For CdI2 (single layer), the biaxial strain in its plane is sought that gives an ionisation energy of 6.429 eV, with a tolerance of 0.010 eV. All runs use PBEsol in GPAW. The available settings are limited to 0, +1, +2 and +4 %, and each run uses one of these.

Starting at 0 %, the calculation yields 6.285 eV. Since the result at the extreme setting was already too low, the search continues on the one remaining side with +2 %, which gives 6.427 eV. The result agrees with the target of 6.429 eV to within the tolerance, so the search is complete after two runs.